A search for a set ionisation energy across sheets that contain indium

The task is to find which of 9 sheets that contain indium has an ionisation energy of 5.667 eV, within 0.050 eV. We calculate the ionisation energy one candidate at a time with rVV10 in the unnamed code.

Earlier calculations supply the band gap for every candidate. The table collects these values.

```
candidate             form  band gap (eV)
ScInTe3           2 layers           0.40
InS           single layer           1.48
InSe              3 layers           0.52
InGeTe3           2 layers           0.47
HfIn2Se3          2 layers           0.30
In2Bi2Sb2Te9  single layer           0.40
InBiI2Br4         2 layers           1.96
InSbS             2 layers           1.28
In2SiS3       single layer           2.25
```

Earlier results for sheets that contain indium show that a larger band gap mostly goes with a higher ionisation energy. This guides the choice of the next candidate.

The first calculation, for InS, returns an ionisation energy of 6.485 eV. The result exceeds the target. We move to a smaller band gap and take InSe (0.52 eV), which yields 5.633 eV. This crystal meets the target of 5.667 eV, so the search ends after two runs.